## Finding the strain along [001] under uniaxial stress at which ScInN2 (P4/mmm) reaches a set uniaxial stress

For ScInN2 (P4/mmm), the uniaxial stress depends on the strain along [001] under uniaxial stress. Runs with PBEsol in SIESTA find the strain along [001] under uniaxial stress that gives 1.113 GPa, within 0.200 GPa. Runs are possible only at -1, -0.5, +0.5 and +1 %.

Start at -0.5 %. The run gives -1.204 GPa. The value is too low. We know that more stretching needs more tensile stress. So we move to +1 %. The result is 2.273 GPa. A linear estimate from the last two runs gives about +0.50 %. The run is made at +0.5 %, the nearest setting. Result: 1.196 GPa. This is within the tolerance. The search ends.